### Al2GaInO6 (R3): adjusting strain along [11-20] under uniaxial stress to reach a set uniaxial stress

Goal: a uniaxial stress of 3.66 GPa (within 0.80 GPa) for Al2GaInO6 (R3), reached by changing the strain along [11-20] under uniaxial stress. Calculations were done with MACE-MPA-0 in MACE. Only the settings -3, -1.5, +1.5 and +3 % were available for the runs.

The first run, at +3 %, gave 8.01 GPa. Because more stretching needs more tensile stress and the last result was too high, the next setting followed directly: −1.5 %. Its run gave −4.17 GPa. Following a straight line through the last two points, the target should be reached near +1.4 %. We used +1.5 %, the nearest available setting, and obtained 4.09 GPa. That result met the target of 3.66 GPa, and no further runs were made.